Calculations with LDA in Quantum ESPRESSO were made, one candidate at a time, to find which of 11 films with (11-20) faces that contain oxygen reached an electron affinity of 3.83 eV, within 0.10 eV.

For each candidate, the band gap from earlier calculations is collected in the table below.

```
candidate         crystal structure    film  band gap (eV)
MgZn2O3(11-20)                 P3m1   6.4 Å           1.86
InGaZnO4(11-20)                 R3m   6.6 Å           1.68
ScZnAlO4(11-20)                 R3m   6.4 Å           3.22
MgZnO2(11-20)                   R3m   6.4 Å           1.97
CaHfO2F2(11-20)                 R3m   3.7 Å           4.65
Al2CO(11-20)                  P-6m2   3.4 Å           2.18
LiGaO2(11-20)                  R-3m   7.2 Å           2.54
LaYO3(11-20)                  P-3m1   3.8 Å           2.80
Li2NbBiO6(11-20)                R-3   7.7 Å           1.05
LiTaO3(11-20)                   R3c  10.2 Å           3.43
ScInCu2O4(11-20)              P-3m1   4.8 Å           0.49
```

For films with (11-20) faces that contain oxygen, a larger band gap had mostly coincided with a smaller electron affinity in earlier results, so candidates were selected with this in mind.

Starting with MgZn2O3(11-20), the electron affinity was found to be 4.11 eV. This was too high, so a crystal with a larger band gap was tried next: Al2CO(11-20), with a band gap of 2.18 eV. It gave 3.55 eV. A straight line through the last two results gave about 2.02 eV for the band gap at the target. The candidate left closest to this was MgZnO2(11-20), at 1.97 eV, and it gave 3.84 eV. With this result the crystal being looked for had been found, after three runs.